### The band gap of crystals that contain lead: finding a match to a target

The task: find which of 10 crystals that contain lead reaches a band gap of 1.312 eV, within 0.100 eV, calculating one candidate at a time with PBE0@PBE in GPAW. All structures had first been relaxed, using PBEsol.

Known values of mean atomic mass for the candidates:

```
candidate	structure	mean atomic mass (u)
BaSn3Pb2O9	P4/mmm	70.12
BaSr2Sn4PbO12	P4/mmm	59.33
CsPbCl3	Pnma	89.29
CaHf2PbO6	Pmm2	70.03
SrZr2PbO6	I-42m	57.33
CdPbS2	R-3m	95.93
TaAlPb2O6	P4/mmm	71.83
Pb4SeS3	Pm-3m	125.49
Sr3Hf2PbO9	P-3m1	64.74
CdPbTe2O6	Pm	67.08
```

The choice is guided by earlier results for crystals that contain lead: where the mean atomic mass is higher, values of band gap are mostly lower.

Calculated first, TaAlPb2O6 gives 3.526 eV. The value is too high, so CdPbS2 is tried next for its higher mean atomic mass of 95.93 u. It gives 1.945 eV. This is more than the target, which points toward a higher mean atomic mass. Pb4SeS3, with 125.49 u, gives 1.273 eV. That meets the target of 1.312 eV, and the search stops after three runs.